**Screening crystals that contain magnesium for a given longitudinal speed of sound**

Aim: among 14 crystals that contain magnesium, find one with a longitudinal speed of sound of 4.0 km/s (tolerance 0.1 km/s). Each candidate is calculated in turn with PBE, using VASP. Candidates with their known mean atomic mass:

```
candidate      structure  mean atomic mass (u)
MgZnCd2Te4           I-4                103.11
MgAgSb            P4/nmm                 84.64
PrMg3              Fm-3m                 53.46
BaMg2Sb2           P-3m1                 85.89
Mg7Nb              Fm-3m                 32.88
MgCd3SeS3           P3m1                 67.09
MgCd             WC type                 68.36
MgAuSn      half-Heusler                113.33
NaMgSb            P4/nmm                 56.35
Mg3Sb2             P-3m1                 63.29
Li2Y2MgSn          P-6m2                 55.78
Mg4ZnO5             Immm                 24.26
LiMg           CsCl type                 15.62
MgSc           CsCl type                 34.63
```

Past results for crystals that contain magnesium: where the mean atomic mass is higher, the longitudinal speed of sound is mostly lower. Choosing candidates on that basis.

First candidate: MgAuSn, longitudinal speed of sound 3.6 km/s. The value is too low, so the next pick has a lower mean atomic mass. MgZnCd2Te4, with 103.11 u, gives 3.4 km/s. The result for MgZnCd2Te4 moved away from the target, against the rule of thumb, so mean atomic mass is not all that counts. Carrying on. Since the last result is too low, tried BaMg2Sb2 (a lower mean atomic mass, 85.89 u) and got 4.0 km/s. Match found: this is the crystal that was looked for. Search closed.